We look among 10 crystals that contain lanthanum for one with a bulk modulus of 108.5 GPa, to within 5.0 GPa. Each candidate is calculated separately with PBE in VASP 6.6.1.

Earlier calculations give the following values of formation energy for the candidates:

```
candidate    structure  formation energy (eV/atom)
NaLaHf2O6       P4/mmm                       −3.27
LaScB2O6           R-3                       −3.07
Li2LaGa        Heusler                       −0.28
LaScAs2O8        I-4m2                       −2.25
Cs2LiLaI6        Fm-3m                       −1.61
NaLaTi2O6        Fm-3m                       −3.02
LaN          rock salt                       −1.32
La4SbP3          Pm-3m                       −1.44
La4BiSb           I4mm                       −0.83
LaZn2      cubic Laves                       −0.32
```

For crystals that contain lanthanum, previous results indicate that the bulk modulus mostly falls as the formation energy rises: a higher formation energy tends to mean a lower bulk modulus. The choice of candidate follows this trend. The calculation for Li2LaGa, our first candidate, returns 41.0 GPa. Since the value is too low, the next choice is Cs2LiLaI6, whose formation energy of −1.61 eV/atom is lower. It yields 12.4 GPa. Cs2LiLaI6 did not follow the rule of thumb and moved the result away from the target. We continue, keeping in mind that formation energy is not the whole story. Since the value is too low, the next choice is LaScB2O6, whose formation energy of −3.07 eV/atom is lower. It yields 133.2 GPa. A straight line through the last two results suggests a formation energy near −2.77 eV/atom. NaLaTi2O6, at −3.02 eV/atom, is the nearest remaining candidate and yields 180.1 GPa. NaLaTi2O6 went the wrong way, contrary to the rule of thumb. Clearly the formation energy does not decide everything here, and we carry on. Since the value is too high, the next choice is LaScAs2O8, whose formation energy of −2.25 eV/atom is higher. It yields 111.0 GPa. This is close enough to the target, and the search among the candidates ends here after five runs.